Which biaxial strain in the (0001) plane gives TaMoTe2S2 (P3m1) a mean nearest-neighbour distance of 2.5552 Å, within 0.0008 Å? Calculations with PBE+D3(BJ) in GPAW will tell us. Before guessing, remember that the setting can only be 0, +0.8, +1.6 and +2.4 %, because those are the runs we are able to do.

The first run, at 0 %, gives 2.5447 Å. So far the result is too low. We know that stretching a crystal usually moves its atoms apart. That points us to +0.8 %, which comes out at 2.5500 Å. Drawing a straight line through these two points, the target falls at roughly +1.58 %. We go to +1.6 %, the closest setting we can use, and get 2.5557 Å. That is within the tolerance, so we stop.

Now lining up the runs in the order they were made gives the following table.

```
strain (%)  mean nearest-neighbour distance (Å)
0                                        2.5447
0.8                                      2.5500
1.6                                      2.5557
```